Screening crystals that contain tungsten by Grüneisen parameter

Which of 14 crystals that contain tungsten has a Grüneisen parameter of 1.16, within 0.05? We calculate the Grüneisen parameter candidate by candidate with PBEsol in Quantum ESPRESSO. Before the search starts, we list the formation energy of each candidate from earlier calculations.

| candidate | structure | formation energy (eV/atom) |
|---|---|---|
| NbW | CsCl type | -0.051 |
| SrWS4 | I4_1/a | -0.963 |
| KW3 | Fm-3m | 1.745 |
| PtW | Pmma | -0.271 |
| RuWGe2 | Heusler | 0.129 |
| TaW2 | I4/mmm | -0.117 |
| Ca2WMoO8 | I-4 | -2.653 |
| TaW7 | Im-3m | -0.055 |
| Ba2MgWO6 | Fm-3m | -2.836 |
| WC | WC type | -0.235 |
| Ta7W | Im-3m | -0.012 |
| PtWMo2 | P4/mmm | -0.083 |
| ZrW2 | cubic Laves | -0.137 |
| NbW3 | Fm-3m | -0.071 |

Earlier results for crystals that contain tungsten show that those with a higher formation energy mostly have a larger Grüneisen parameter. This guides the choice of the next candidate. For NbW, the first candidate, we obtain a Grüneisen parameter of 1.68. To lower the result, we pick SrWS4, whose formation energy is lower at -0.963 eV/atom. The calculation gives 1.13. This crystal matches the target of 1.16, and the search stops after two runs.